Target: a lattice parameter a of 4.94 Å for ScTaV2Re2 (Imm2), within 0.01 Å, reached by adjusting the pressure. Each run is a CHGNet 0.3.0 calculation in the chgnet package. Only the settings 0, 4, 8 and 12 GPa can be used for runs.

At 0 GPa, the first result is 5.12 Å. The value so far is too high. Since pressure usually shortens the lattice parameters, 8 GPa was run next. It gave 5.00 Å. The last two runs, joined by a straight line, point to about 12.0 GPa. At 12 GPa, the nearest available, 4.94 Å is obtained. This is close enough to the target. The search was completed in three runs.